At what biaxial strain in the (001) plane does ZrSiGe2O8 (Cmmm) have a strain normal to the plane of 0.41 %, within 0.10 %? Calculations with PET-MAD-S 1.6+D3(BJ) in UPET answer this. Of all possible settings, only -1.6, -0.8, +0.8 and +1.6 % are covered by calculations.

A first calculation at +0.8 % returns -0.46 %. The value so far is too low. Since a crystal that is stretched in a plane usually gets thinner across it, the next setting is -0.8 %, on the side this points to. It gives 0.48 %. With that, the result lies within the tolerance, and the search stops after two runs.